Selection of a crystal by shear modulus from crystals that contain tantalum

Target: a shear modulus of 23.91 GPa, within 0.30 GPa, among 10 crystals that contain tantalum. Each candidate is calculated in turn with rVV10 in the unnamed code.

The table lists the mean nearest-neighbour distance of the candidates, taken from earlier calculations.

\begin{tabular}{lrr}
\hline
candidate & structure & mean nearest-neighbour distance (Å) \\
\hline
TaMoS4 & P-6m2 & 2.4679 \\
TaNb3S8 & P-3m1 & 2.4986 \\
TaNbMo2S8 & Pm & 2.4552 \\
TaWSe4 & P-3m1 & 2.6032 \\
TaWTe4 & P-3m1 & 2.8024 \\
TaWS4 & P-3m1 & 2.4688 \\
Ta5Te2 & I4/mmm & 2.9085 \\
TaWTe4 & P-6m2 & 2.8022 \\
TaWS4 & P-6m2 & 2.4689 \\
Ta3NbS8 & P-3m1 & 2.4976 \\
\hline
\end{tabular}

The choice is guided by earlier results for crystals that contain tantalum: where the mean nearest-neighbour distance is larger, the shear modulus is mostly lower. TaWTe4 (P-6m2) comes first and gives 24.41 GPa. The result is too high. Next is TaWTe4 (P-3m1), whose mean nearest-neighbour distance is larger (2.8024 Å), giving 23.93 GPa. This crystal satisfies the target within tolerance and is the one sought.